## Screening crystals of three elements by maximum zone-centre phonon frequency without LO shift

I look for a maximum zone-centre phonon frequency without LO shift of 445.0 cm⁻¹, within 20.0 cm⁻¹, among 14 crystals of three elements. Each candidate is calculated separately with LDA in SIESTA.

From previous calculations, the candidates have the following mean nearest-neighbour distances:

| candidate | structure | mean nearest-neighbour distance (Å) |
|---|---|---|
| Sb2TeSe2 | R3m | 2.9108 |
| ScHfCu2 | P4/mmm | 2.7197 |
| ZrCoBi | half-Heusler | 2.6429 |
| CoNiSi4 | P4/mmm | 2.2892 |
| NiPtTe2 | R3m | 2.5324 |
| Si2GeSn | R3m | 2.4486 |
| MgAuP | P-62m | 2.5714 |
| LiAgH2 | R-3m | 2.0542 |
| Sc2CuAg | P4mm | 2.7324 |
| GaAlSb2 | C2/m | 2.8186 |
| ZnGeN2 | R3m | 1.8690 |
| CsBrF | I4/mmm | 2.5307 |
| AlAuS2 | I-42d | 2.3121 |
| SrPbSe2 | R-3m | 3.0589 |

My choice follows earlier results for crystals of three elements, in which the maximum zone-centre phonon frequency without LO shift is mostly lower where the mean nearest-neighbour distance is larger.

I start with SrPbSe2. Its maximum zone-centre phonon frequency without LO shift comes out at 149.3 cm⁻¹. That is below the target. Next is ScHfCu2, with a smaller mean nearest-neighbour distance of 2.7197 Å. Result: 235.0 cm⁻¹. Linear estimate: the target lies near a mean nearest-neighbour distance of 1.8885 Å. The closest remaining candidate is ZnGeN2 (1.8690 Å), which gives 783.4 cm⁻¹. A straight line through the last two results puts the target at a mean nearest-neighbour distance of about 2.3939 Å. Of those left, Si2GeSn comes nearest, at 2.4486 Å. It gives 390.4 cm⁻¹. A linear estimate gives a mean nearest-neighbour distance of about 2.3681 Å. Among the remaining candidates, AlAuS2 is closest with 2.3121 Å. It gives 457.9 cm⁻¹. So this is the one, and I stop here.